We search for the biaxial strain in the (0001) plane that brings the strain normal to the plane of Zn (hcp) to 8.373 %, within 0.600 %, using PBEsol calculations in the unnamed code. Runs can be made at -2.4, -1.2, +1.2 and +2.4 % and at no other settings.

Starting at +1.2 %, the result is -1.478 %. The value so far is too low. Since a crystal that is stretched in a plane usually gets thinner across it, the next setting is -1.2 %, which gives 0.650 %. The last step went the right way but not far enough, so -2.4 % is next. It gives 8.221 %. The result meets the target of 8.373 % within tolerance, so the search stops here, after three runs.